# Setting the volume per atom of WMoSiC (Pmm2) through the biaxial strain in the (100) plane

This workflow searches for the biaxial strain in the (100) plane that brings the volume per atom of WMoSiC (Pmm2) to 12.923 Å³ (tolerance 0.010 Å³). Each run is a PBE calculation in Quantum ESPRESSO 7.5. No intermediate settings are available, as runs are limited to -0.5, 0, +0.5 and +1 %.

Starting at 0 % gives a value of 12.994 Å³.

Because stretching a crystal usually gives it more volume and the current value is too high, the workflow selects -0.5 % as the next setting. It returns 12.925 Å³. This meets the target of 12.923 Å³ within the tolerance, which concludes the search.